### Finding the biaxial strain in the (0001) plane that gives MgSiN2 (P3m1) a desired maximum zone-centre phonon frequency without LO shift

At which biaxial strain in the (0001) plane does the maximum zone-centre phonon frequency without LO shift of MgSiN2 (P3m1) come to 1009.3 cm⁻¹, within a tolerance of 0.7 cm⁻¹? To answer this, a series of RPBE calculations was run in VASP 6.6.1. Calculations are available only at 0, +0.5, +1 and +1.5 %, so the answer can be given only in terms of these settings.

The first setting tried is 0 %, which gives 1014.5 cm⁻¹.

With the first run at one end of the range producing a value that was too high, only settings lying on one side were left to examine. Of these, +0.5 % came next, and the result was 1009.5 cm⁻¹.

Since this agrees with the target of 1009.3 cm⁻¹ within the tolerance, no further runs are needed.